## Adjustment of biaxial strain in the (11-20) plane for a prescribed strain normal to the plane of AlGaO3 (R3c)

Calculations with PBE+D3 in SIESTA 5.4.2 were used to determine the biaxial strain in the (11-20) plane at which the strain normal to the plane of AlGaO3 (R3c) reaches -0.605 %, within 0.100 %. No settings other than -2, -1, +1 and +2 % were considered in the calculations.

At -2 %, the first run yields 1.335 %. The next run used +1 %, which gave -0.653 %. This setting was chosen on the side indicated by physics, since a crystal that is stretched in a plane usually gets thinner across it and the preceding value was too high. The target -0.605 % is thereby reached within the tolerance, and no further runs were made.